# Searching among films that contain tellurium for a chosen electron affinity

The aim is to find which of 9 films that contain tellurium has an electron affinity of 3.886 eV, within 0.030 eV. The electron affinity is calculated with HSE06 in VASP 6.6.1, one candidate at a time. The geometries of the crystals come from an earlier relaxation with PBEsol. The band gap of each candidate is already known from earlier calculations and is listed in the table below.

| candidate | crystal structure | film | band gap (eV) |
|---|---|---|---|
| PdPtTe4(001) | P2_1/c | 6.6 Å | 0.554 |
| Cd2HgTe2Se(11-20) | P3m1 | 9.0 Å | 1.806 |
| Pb5TeSe4(110) | C2/m | 8.2 Å | 1.440 |
| InTe(101) | I4/mcm | 8.1 Å | 0.615 |
| ZnHg2Te2S(010) | Imm2 | 8.8 Å | 1.284 |
| GaAgTe2(110) | I-42d | 8.9 Å | 1.991 |
| LiSbTe2(11-20) | R-3m | 8.5 Å | 1.062 |
| CdHgTeSe(11-20) | – | 9 Å, Se at the surface | 1.421 |
| InTlTe2(101) | I4/mcm | 5.4 Å | 1.506 |

Earlier results for films that contain tellurium show that those with a larger band gap mostly have a smaller electron affinity. This trend guides the choice of the next candidate.

The first candidate is Pb5TeSe4(110), and its electron affinity comes out as 3.499 eV.

As the result falls short of the target, we turn to a crystal with a smaller band gap, namely LiSbTe2(11-20) (1.062 eV), which yields 3.906 eV.

The result falls within the tolerance, so this crystal is the one sought, found after two runs.